## Crystals of space group P-3m1 with a chosen volume per atom

This entry searches 13 crystals of space group P-3m1 for one with a volume per atom of 11.7 Å³, within 0.5 Å³. Each candidate is calculated in turn with PBE in GPAW 26.7.0. Below is the mean atomic mass of each candidate, known beforehand.

| candidate | mean atomic mass (u) |
|---|---|
| VMnBi2 | 130.96 |
| Zr2SN2 | 48.50 |
| SiC2 | 17.37 |
| VMnAlC | 36.22 |
| Cu3AuSn4 | 107.81 |
| GeSn2Te2Se | 107.37 |
| Mg2PbN2 | 56.76 |
| CuAgSn2 | 102.21 |
| Hf8Al2C3N3 | 97.50 |
| MnWSb2 | 120.57 |
| Ce2YO3 | 69.52 |
| Ta2Nb | 151.60 |
| BaB2H2 | 32.19 |

The choice here is guided by earlier results for crystals of space group P-3m1, where a higher mean atomic mass has mostly come with a larger volume per atom.

1. Starting with GeSn2Te2Se, the calculation gives 29.0 Å³.
2. That is too high, so the next candidate has a lower mean atomic mass: SiC2, with 17.37 u. It gives 9.3 Å³.
3. Drawing a straight line through the two latest results, the target should lie near a mean atomic mass of 28.33 u. The closest remaining candidate is BaB2H2 (32.19 u), which yields 11.5 Å³.

The result falls within the tolerance, so this crystal is the answer and no more candidates need checking.